One candidate at a time, the maximum zone-centre phonon frequency without LO shift is calculated with PET-OMAD-S in UPET until one of 13 crystals that contain rubidium gives 792.12 cm⁻¹ within 50.00 cm⁻¹.

The table gives the known mean atomic mass of each candidate.

```
candidate         structure  mean atomic mass (u)
RbBC7                  Amm2                    20
RbGaSbH                P3m1                    69
RbCl              rock salt                    60
RbPbI3     cubic perovskite                   135
Rb2TeCl6              Fm-3m                    57
RbBrO3                  R3m                    43
Rb4TiSe4              P-43m                    78
RbLiH2               P4/mmm                    24
Rb2NbVO6              Fm-3m                    41
RbTi2PC                P4mm                    45
RbAu3IN                P3m1                   136
RbLaS2                 R-3m                    72
RbLiS                P4/nmm                    41
```

Earlier results for crystals that contain rubidium show that a higher mean atomic mass mostly goes with a lower maximum zone-centre phonon frequency without LO shift. This guides the choice of the next candidate.

1. For RbLiH2, calculated first, the result is 906.69 cm⁻¹.
2. Since the value is above the target, Rb2NbVO6 follows, with its higher mean atomic mass of 41 u. It gives 789.14 cm⁻¹.

That matches the target within tolerance. The search ends with this crystal.